### Searching crystals that contain chlorine for a crystal with a given band gap

Among 9 crystals that contain chlorine, the search looks for one with a band gap of 1.536 eV, within 0.070 eV. Each candidate is calculated separately with PBE+U in VASP. A prior relaxation with PBEsol provided the crystal structures for these calculations. Already known for every candidate is the mean atomic mass, listed here:

```
candidate      structure  mean atomic mass (u)
CuPb2H4Cl2O4        P4mm                 47.45
Cu2Ag3Cl5           C2/m                 62.80
CuCl            I4_1/amd                 49.50
Cs2YCuCl6          Fm-3m                 63.10
Cs2CuBiCl6         Fm-3m                 75.10
PrBi2ClO4         P4/mmm                 82.29
CuPb2H4BrClO4       P4mm                 50.87
Cs2InCuCl6         Fm-3m                 65.69
Cs2AlCuCl6         Fm-3m                 56.90
```

In crystals that contain chlorine, the band gap is mostly smaller when the mean atomic mass is higher, as earlier results show. The search uses this trend to pick candidates. For Cs2InCuCl6, the first candidate, the result is 0.487 eV. Too low. The next candidate, CuPb2H4BrClO4, has a lower mean atomic mass of 50.87 u and gives 1.582 eV. The value meets the target 1.536 eV within the tolerance, so this crystal is the result of the search.